Here we search for the biaxial strain in the (0001) plane that gives SiGe3 (P3m1) an in-plane stress of −1.528 GPa, within 0.300 GPa, using PBEsol in GPAW. Only the settings -1.5, -0.75, +0.75 and +1.5 % are available for runs.

At +1.5 %, the first result is 2.491 GPa.

The current value is too high. Since more stretching needs more tensile stress, we choose −0.75 %, and the result is −1.446 GPa. The result is within the tolerance, so no more runs are needed. The search took two runs.